The target is a volume per atom of 11.96 Å³ for SrTi2PbO6 (Fm-3m), within 0.01 Å³. The corresponding strain along [111] under uniaxial stress is located by a sequence of PET-OMAD-S calculations in UPET 0.3.1. The available runs are restricted to -1.5, -0.75, 0, +0.75 and +1.5 %, and no intermediate settings can be computed.

The first run, at -0.75 %, gives 11.87 Å³. The current value is too low. It is known that stretching a crystal usually gives it more volume. The search therefore moves to 0 %, which yields 11.91 Å³. From a linear estimate based on the last two runs, the target lies at about +0.94 %. The next run is therefore made at +0.75 %, the nearest available setting, and gives 11.96 Å³. The result is within the tolerance, so the search is complete after three runs.